The lattice parameter c of GeSb2Se4 (I-4m2) depends on the pressure. Target: 11.1052 Å, tolerance 0.0050 Å. Each run is a PBEsol calculation in VASP. Results can be obtained only for 0, 0.5, 1 and 1.5 GPa.

Start at 0 GPa. Result: 11.1455 Å.

The last result was too high. The next step follows because pressure usually shortens the lattice parameters. It is 0.5 GPa, which gives 11.1084 Å.

The result is close enough to 11.1052 Å. The search ends here, after two runs.